Goal: a mean nearest-neighbour distance of 2.6872 Å for MoGe2 (I4/mmm), within 0.0004 Å, by varying the shear strain between [100] and [001]. All runs use PBE in VASP 6.6.1. Only the settings 0, +1.2, +2.4 and +3.6 % are available for runs.

Run 1 at +3.6 %: 2.6847 Å. The value from the first run, made at an end of the range, is too low. The settings left all lie on one side. The next run uses +1.2 % and yields 2.6901 Å. Drawing a straight line through the last two runs puts the target at about +2.5 %. The run at +2.4 %, nearest to it, gives 2.6873 Å. The target is met at +2.4 %, with 2.6873 Å.